The aim is to find the thickness of a film with (100) faces that brings the density of states near the Fermi level of WMoSi4 (C2/m) to 0.52 states/eV per atom, within 0.04 states/eV per atom. This is done by a sequence of calculations with optB88-vdW in SIESTA 5.4.2. The crystal structures had been relaxed beforehand with PBE. The settings open to calculation are restricted to 3.9, 7.9, 11.8 and 15.7 Å.

A first calculation is made at 11.8 Å, giving 0.40 states/eV per atom. This value is too low. Since a single run does not show in which direction to proceed, a second run is made at 15.7 Å. It gives 0.28 states/eV per atom.

The value moved away from the target. A run on the other side, at 7.9 Å, follows and yields 0.51 states/eV per atom. The tolerance is thereby met, and no further runs are needed.